We search 17 films that contain lead for a band gap of 0.39 eV, with a tolerance of 0.06 eV, calculating one candidate at a time with PBEsol in GPAW.

The following table gives the mean nearest-neighbour distance for each candidate, as found in earlier calculations.

\begin{tabular}{lrrr}
\hline
candidate & crystal structure & film & mean nearest-neighbour distance (Å) \\
\hline
Pb5Te2Se3(100) & C2/m & 6.4 Å & 2.8358 \\
Sn2PbS3(11-20) & P-3m1 & 4.1 Å & 2.6255 \\
Y2Pd2Pb(100) & P4/mbm & 3.9 Å & 2.8003 \\
PbS(110) & rock salt & 12.5 Å & 2.7452 \\
Sn2Pb3S5(010) & C2/m & 5.8 Å & 2.6033 \\
ZnPbPF(100) & P4/nmm & 5.9 Å & 2.3841 \\
Sn2PbSe3(001) & – & 9 Å, Sn at the surface & 2.9083 \\
PbSnS2(110) & P4/mmm & 5.9 Å & 2.5923 \\
Pb3SeS2(11-20) & P-3m1 & 6.3 Å & 2.8711 \\
Pb2TeS(11-20) & R-3m & 6.5 Å & 2.9357 \\
ScPb2Se3(001) & – & 8 Å, Pb at the surface & 2.7816 \\
PbF2(111) & fluorite & 6.8 Å & 2.4013 \\
CdSnPbTe3(11-20) & P3m1 & 8.8 Å & 2.9004 \\
Ge2SnPb(100) & Pmn2\_1 & 8.8 Å & 2.6740 \\
Pb3Se2S(11-20) & P-3m1 & 8.5 Å & 2.7837 \\
SnPb2S3(001) & Immm & 12.4 Å & 2.7229 \\
CdPbTeSe(11-20) & P3m1 & 11.6 Å & 2.7143 \\
\hline
\end{tabular}

Previous work on films that contain lead shows that a larger mean nearest-neighbour distance mostly comes with a smaller band gap, which gives us a sensible order in which to try the candidates.

The search begins with PbSnS2(110), for which the result is 1.29 eV. The result is above the target, so we move to a crystal with a larger mean nearest-neighbour distance. We choose SnPb2S3(001) (2.7229 Å), which gives 0.58 eV. A linear estimate from the last two results suggests a mean nearest-neighbour distance of about 2.7578 Å. Among those left, PbS(110) is nearest, with 2.7452 Å. Its result is 0.95 eV. Contrary to the rule of thumb, PbS(110) takes us further from the target. Clearly the mean nearest-neighbour distance does not decide everything, but we carry on. Since the value is too high, we try Pb5Te2Se3(100), whose mean nearest-neighbour distance is larger at 2.8358 Å. The result is 0.79 eV. Too high. A larger mean nearest-neighbour distance should help, so CdSnPbTe3(11-20) is next, with a mean nearest-neighbour distance of 2.9004 Å. It gives 0.43 eV. That is within the tolerance, so the search ends here after five runs.